Calculations with WC in FLEUR MaX-R8.1 are used to find which of 8 crystals of space group P4/mmm that contain nitrogen has a Fermi velocity of 4.543 ×10⁵ m/s to within 0.100 ×10⁵ m/s, treating one candidate at a time. Structural relaxation had been performed separately, with PBE, before the values reported here were computed. Values of mean atomic mass, already available for each candidate, are as follows.

| candidate | mean atomic mass (u) |
|---|---|
| Zr2CN | 52.12 |
| ScBN2 | 20.95 |
| TiNbN2 | 42.20 |
| ZrCrN2 | 42.81 |
| Ti2CN | 30.44 |
| Hf2CN | 95.75 |
| Nb2CN | 52.96 |
| HfTiCN | 63.09 |

For crystals of space group P4/mmm that contain nitrogen, the Fermi velocity is mostly higher where the mean atomic mass is higher, according to earlier results. This relation informs the selection.

The first calculation concerns ZrCrN2. Its Fermi velocity comes out at 5.513 ×10⁵ m/s.

Because the result lies above the target, the choice falls on a crystal with a lower mean atomic mass, namely Ti2CN (30.44 u). The calculated value is 5.934 ×10⁵ m/s.

Contrary to the rule of thumb, the calculation for Ti2CN moved the result away from the target. The mean atomic mass is thus not all that matters, and further candidates are examined. As the value is too high, a candidate with a lower mean atomic mass is selected, namely ScBN2, with 20.95 u. Its result is 4.552 ×10⁵ m/s.

This satisfies the tolerance, so the crystal is the one sought. The search required three runs in total.